The task is to find the pressure at which CaSbCN (R3m) has a mean nearest-neighbour distance of 1.7227 Å, to within 0.0010 Å. The calculations use PBEsol in the unnamed code. Only 0, 0.5, 1 and 1.5 GPa can be chosen as settings for a run.

Our first calculation is at 0 GPa. It gives 1.7417 Å. So far the result is too high. We know that pressure usually brings the atoms closer together, and this tells us which side to move to. The next setting is 0.5 GPa, and it gives 1.7342 Å. The linear estimate from the two latest results is about 1.27 GPa. The closest setting to that is 1.5 GPa, which gives 1.7224 Å. With this, we are within the tolerance of the target, and no further runs are needed.